## ZrHfTiGeO8 (I-4): reaching a target band gap by varying the biaxial strain in the (001) plane

Here I looked for the biaxial strain in the (001) plane that gives ZrHfTiGeO8 (I-4) a band gap of 3.194 eV, allowing a deviation of 0.008 eV. All runs used PBEsol in Quantum ESPRESSO. One thing to be aware of is that the setting cannot be varied freely. Runs are possible at 0, +0.8, +1.6 and +2.4 % and at no other values.

I started at 0 %, which gives 3.249 eV. Starting at an extreme setting has a useful consequence here: the value was too high, so every remaining candidate lies on the same side. The next run used +1.6 % and returned 3.143 eV. The last two points, joined by a straight line, hit the target at about +0.83 %. The nearest setting to that is +0.8 %, which comes out at 3.199 eV. That meets the target: at +0.8 % the value is 3.199 eV, close enough to 3.194 eV. It took three runs in all.